Calculations with MEAM, performed with LAMMPS, are used to establish at which share of Mg replaced by Al the density of Mg (hcp) comes to 2.69 g/cm³ within 0.05 g/cm³. The settings open to calculation are restricted to 0, 37.5, 50, 87.5 and 100 %.

A value of 2.03 g/cm³ results from the first run, at 37.5 %. Because the value is too low and the direction of the required change is not yet known, a second calculation is performed at 87.5 %. The result is 2.54 g/cm³. The last step went in the right direction but not far enough, so the next run is made at 100 %. It gives 2.69 g/cm³. The deviation from the target of 2.69 g/cm³ is within the tolerance, so the search stops here, after three runs in all.